SevenNet-l3i5 calculations in SevenNet are used to find at which pressure the mean nearest-neighbour distance of ZnTe (P6_422) equals 2.6680 Å, within 0.0060 Å. The accessible settings are limited to 0, 2, 4, 6 and 8 GPa, and no intermediate values can be run.

Starting at 0 GPa, the result is 2.7162 Å. So far the result is too high, and pressure usually brings the atoms closer together. This points to 2 GPa as the next setting, which yields 2.6831 Å. Right direction, but not far enough yet. At 6 GPa, further along, the result is 2.6312 Å. Next, a linear estimate through the last two runs gives about 3.2 GPa, so the run is made at 4 GPa, the nearest available. It gives 2.6553 Å. The search ends without a match. Settings 2 GPa and 4 GPa are neighbours, and their results bracket the target of 2.6680 Å, yet both fall outside the tolerance. Of the two, 4 GPa comes closest at 2.6553 Å. Linear interpolation places the target at about 3.1 GPa.

The table below gives every run from this study in the order it was carried out.

\begin{tabular}{lr}
\hline
pressure (GPa) & mean nearest-neighbour distance (Å) \\
\hline
0 & 2.7162 \\
2 & 2.6831 \\
6 & 2.6312 \\
4 & 2.6553 \\
\hline
\end{tabular}